Among 8 crystals of space group R3m, the aim is to find one whose mean nearest-neighbour distance is 2.5377 Å, within 0.0300 Å. Each candidate is calculated in turn with rev-vdW-DF2 using CP2K 2026.2.

The mean atomic mass of each candidate is already known and is listed below:

| candidate | mean atomic mass (u) |
|---|---|
| WMoSe2S2 | 84 |
| SrSnS3 | 61 |
| MoSe2 | 85 |
| Y2Pt2SbP | 120 |
| SnGeSiC | 58 |
| ScSb3Te3Se3 | 103 |
| Si2GeC2 | 31 |
| Zn3Cd2SeS4 | 63 |

The choice is guided by a trend seen in earlier results for crystals of space group R3m: those with a higher mean atomic mass mostly show a larger mean nearest-neighbour distance.

The search starts with Si2GeC2, whose mean nearest-neighbour distance comes out as 1.9741 Å. Since the value is too low, the search turns to a higher mean atomic mass, choosing WMoSe2S2 (84 u). It gives 2.4625 Å. Joining the last two results with a straight line points to a mean atomic mass of roughly 92 u. Of those left, MoSe2, at 85 u, is nearest. It gives 2.5493 Å. With this result the target is met, and the search among the crystals is complete.